# Finding the strain along [0001] under uniaxial stress that gives Be2CdHgS4 (P3m1) its wanted uniaxial stress

At which strain along [0001] under uniaxial stress does the uniaxial stress of Be2CdHgS4 (P3m1) reach −1.825 GPa, within 0.200 GPa? Calculations with PET-OMat-S in UPET answer this. The available runs use -1.5, -0.75, +0.75 and +1.5 %, and nothing lies in between.

We start at +1.5 % and obtain 1.913 GPa. The current result is too high. Since more stretching needs more tensile stress, the next run moves to +0.75 %, which gives 0.925 GPa. Drawing a straight line through the last two results, we expect the target at about −1.34 %. The closest setting we can use is −1.5 %, which yields −1.894 GPa. The run at −1.5 % gives −1.894 GPa, which meets the target of −1.825 GPa. The search takes three runs.